The aim is to find which of 9 crystals that contain sulfur has an effective hole mass of 1.551 mₑ, to within 0.020 mₑ. The effective hole mass is calculated for one candidate at a time with PBE+rVV10L in VASP. The geometries come from an earlier relaxation with PBEsol.

The minimum direct gap of each candidate, known from earlier calculations, is listed below.

| candidate | structure | minimum direct gap (eV) |
|---|---|---|
| MgCd5Se3S3 | P3m1 | 0.74 |
| BeCd5Se3S3 | P3m1 | 0.65 |
| BeCdSeS | R3m | 1.11 |
| Pb2SeS | P3m1 | 1.10 |
| CdPbSeS | R3m | 1.55 |
| ZnCd5Se3S3 | P3m1 | 0.62 |
| MgInS2I | P2/m | 1.38 |
| Zr3HfS8 | C2/c | 0.89 |
| PbS2O5 | P2_1/c | 3.70 |

For crystals that contain sulfur, previous results suggest that the effective hole mass is mostly larger when the minimum direct gap is larger, and the candidates are chosen with this in mind.

The first candidate is ZnCd5Se3S3, with an effective hole mass of 0.276 mₑ. As the result is too low, the search moves to a larger minimum direct gap, choosing PbS2O5 (3.70 eV). This gives 1.563 mₑ. This is the crystal being sought, so the search ends here.